This search determines the biaxial strain in the (001) plane that brings the mean nearest-neighbour distance of TiNb3O8 (C2/m) to 2.0186 Å (tolerance 0.0007 Å). Each run is a MACE-MPA-0 calculation in MACE 0.3.16. Runs are available only at -4.5, -3, -1.5 and 0 %.

The search starts at 0 %, where the value is 2.0247 Å.
The last result is too high. Given that stretching a crystal usually moves its atoms apart, the search continues with -3 %. The result there is 2.0135 Å.
From the last two runs, a straight line places the target at roughly -1.6 %, so the nearest available setting, -1.5 %, is run next and gives 2.0182 Å.
The result matches the target of 2.0186 Å within the tolerance, so the search stops after three runs.